**Tuning the lattice parameter c of TiAl (P4/mmm) by pressure**

The pressure giving TiAl (P4/mmm) a lattice parameter c of 3.98 Å (within 0.01 Å) is sought. Each run uses PBE in CP2K. Runs are available only at 0, 3, 6 and 9 GPa.

Run 1, at 0 GPa: 4.08 Å. The result is too high, and pressure usually shortens the lattice parameters. That points to 6 GPa, which was run next and gives 4.01 Å.

A line through the last two results gives about 8.6 GPa. Nearest setting is 9 GPa, result 3.98 Å. That meets the tolerance. No further runs needed.